### The maximum lasting d-shell moment across crystals that contain chromium and the search for a match

The question here is which of 8 crystals that contain chromium has a maximum lasting d-shell moment of 1.686 μB to within 0.100 μB. We calculate the maximum lasting d-shell moment candidate by candidate with PBEsol+DMFT, using w2dynamics. The geometries used throughout were relaxed beforehand with PBEsol, a different method from the one used for the properties. The calculations assume a paramagnet at 600 K.

For reference, the table below lists the maximum instantaneous d-shell moment of each candidate, taken from earlier calculations.

\begin{tabular}{lr}
\hline
candidate & max. instantaneous moment of a d shell (μB) \\
\hline
CrN (I4/mmm) & 2.92 \\
MnCr5 (Cmmm) & 1.98 \\
CrBiO3 (R3c) & 3.04 \\
TiCrO3 (R3c) & 2.51 \\
CrCu5 (Cmmm) & 4.14 \\
ScCrO3 (R3c) & 3.03 \\
CrB (I4\_1/amd) & 1.86 \\
CrAu4 (C2/m) & 4.41 \\
\hline
\end{tabular}

Earlier work on crystals that contain chromium shows that their maximum instantaneous d-shell moment and maximum lasting d-shell moment mostly rise together: a larger maximum instantaneous d-shell moment tends to mean a larger maximum lasting d-shell moment. This informs our choice. The first candidate is CrN, with a maximum lasting d-shell moment of 2.678 μB. This is too high, so we turn to a crystal with a smaller maximum instantaneous d-shell moment: TiCrO3, whose maximum instantaneous d-shell moment is 2.51 μB. It gives 2.211 μB. A linear estimate from the two latest results points to a maximum instantaneous d-shell moment around 2.05 μB, and MnCr5 (1.98 μB) is the nearest candidate still left. It gives 0.354 μB. Our results, together with the rule that guided the search, narrow the maximum instantaneous d-shell moment of the wanted crystal to a window from 1.98 μB to 2.51 μB. No untried candidate lies in that window, so the search ends here after three runs. The closest result was 2.211 μB for TiCrO3.